### Tuning the minimum direct gap of Mg4Si2GeSnN8 (P1) through the strain along [001] under uniaxial stress

Our task concerns Mg4Si2GeSnN8 (P1). We look for the strain along [001] under uniaxial stress at which its minimum direct gap is 4.230 eV, within 0.008 eV. The calculations use HSE06+D3(BJ) and run in the unnamed code. Keep in mind how the structures were prepared. They were relaxed earlier with PBEsol. Only the following settings can be chosen for a run: -2, -1, 0, +1 and +2 %.

First we try 0 %. We obtain 4.205 eV. This value is too low. One run does not tell us which way to go. So we make a second run at −2 %, which gives 4.280 eV.

Draw a straight line through the last two runs. It reaches the target at about −0.7 %. The nearest available setting is −1 %, which gives 4.245 eV. The search ends without a match. The target is 4.230 eV. It lies between the results for −1 % and 0 %, which are neighbouring settings. Neither result is within the tolerance. −1 % comes closest, with 4.245 eV. By linear interpolation, the target would be reached at about −0.6 %.

The table below lists every run described above, in the order in which it was made.

| strain (%) | minimum direct gap (eV) |
|---|---|
| 0 | 4.205 |
| −2 | 4.280 |
| −1 | 4.245 |